# The bulk modulus of crystals that contain nitrogen: a search for a given value

To identify which of 8 crystals that contain nitrogen reaches a bulk modulus of 279.17 GPa within 5.00 GPa, the bulk modulus is calculated candidate by candidate with PET-MAD-S 1.6 as implemented in UPET. Values of the volume per atom are available from earlier calculations for all candidates and are collected in the table below.

| candidate | volume per atom (Å³) |
|---|---|
| HgSnPN (P3m1) | 21.064 |
| YInN2 (R-3m) | 13.494 |
| Si3Ge3N8 (R-3m) | 9.031 |
| MgHf3N4 (Pm-3m) | 11.289 |
| Nb4AlSiN2 (P-6m2) | 13.696 |
| TiTa2CN2 (Amm2) | 11.401 |
| Sc2AlN3 (I4/mmm) | 10.398 |
| Ni2NF (P-4m2) | 10.175 |

The choice of candidates was guided by earlier results for crystals that contain nitrogen, according to which those with a larger volume per atom mostly show a lower bulk modulus.

The first candidate is TiTa2CN2, for which a bulk modulus of 272.14 GPa is obtained.

To raise the result, a crystal with a smaller volume per atom is selected: MgHf3N4 (11.289 Å³). Its calculation yields 243.52 GPa.

The result for MgHf3N4 moved away from the target, contrary to the rule of thumb, so the volume per atom alone does not decide the outcome. The search is nevertheless continued. To raise the result, a crystal with a smaller volume per atom is selected: Si3Ge3N8 (9.031 Å³). Its calculation yields 280.22 GPa.

The target of 279.17 GPa is reached within the tolerance, and the search was completed after three runs with this crystal.